Tuning the minimum direct gap of Li2TaNbO6 (R-3) by strain along [1-100] under uniaxial stress

We looked for the strain along [1-100] under uniaxial stress at which the minimum direct gap of Li2TaNbO6 (R-3) comes to 2.838 eV, allowing a tolerance of 0.004 eV. Each run used PBE in SIESTA 5.4.2. Calculations are available only at the following settings: 0, +0.8, +1.6 and +2.4 %.

At 0 %, the starting point, the result is 2.889 eV. The first run sat at one end of the available settings and its value came out too high. That leaves only the settings on one side, so the next run uses +0.8 %, which gives 2.865 eV. A straight line through the last two runs reaches the target at about +1.70 %. The nearest available setting is +1.6 %, which gives 2.836 eV. The search is finished: the result lies within the tolerance, reached in three runs.